A worked search: change in volume per atom across sulfur-doped crystals

Which crystal should we pick? The candidates are 13 sulfur-doped crystals. The goal is a change in volume per atom of −1.8 %, within 0.3 %. We compute the change in volume per atom of each candidate separately, with MACE-MPA-0 in MACE. Before we start, here is the distance to the site's neighbours of each candidate, taken from earlier calculations.

| candidate | crystal structure | defect | mean distance to neighbours (Å) |
|---|---|---|---|
| Ag3BiTe4 | C2/m | S-doped, cell of 24 atoms | 2.90 |
| YB2 | P6/mmm | S-doped, cell of 24 atoms | 2.13 |
| Hf3CN2 | P-3m1 | S-doped, cell of 24 atoms | 2.44 |
| GaB2N3 | Imm2 | S-doped, cell of 30 atoms | 1.91 |
| BaAl5O9 | P6_3/mmc | S-doped, cell of 30 atoms | 2.22 |
| Na4AsBr | I4/mmm | S-doped, cell of 24 atoms | 2.88 |
| Sr2BBrN2 | R-3m | S-doped, cell of 24 atoms | 3.14 |
| GaAs | I-4m2 | S-doped, −3% biaxial strain in the (001) plane, cell of 32 atoms | 2.47 |
| Sc8P3I3 | C2/m | S-doped, cell of 28 atoms | 2.51 |
| BaSrCl2F2 | Imma | S-doped, cell of 24 atoms | 3.22 |
| TaNbC2 | P-6m2 | S-doped, cell of 32 atoms | 2.37 |
| ZrCoSb | half-Heusler | S-doped, cell of 24 atoms | 2.60 |
| ZrHf3C2N2 | I4/mmm | S-doped, cell of 32 atoms | 2.44 |

Among sulfur-doped crystals, a larger distance to the site's neighbours mostly goes with a smaller change in volume per atom. This guides our choice. The first candidate is S-doped Hf3CN2. Its change in volume per atom comes out at 3.3 %. Above the target, so the next candidate should have a larger distance to the site's neighbours. S-doped Sr2BBrN2, at 3.14 Å, gives −2.4 %. With the result below the target, the search moved to S-doped Ag3BiTe4, whose distance to the site's neighbours is smaller at 2.90 Å, and obtained −1.6 %. This crystal is the one we were looking for.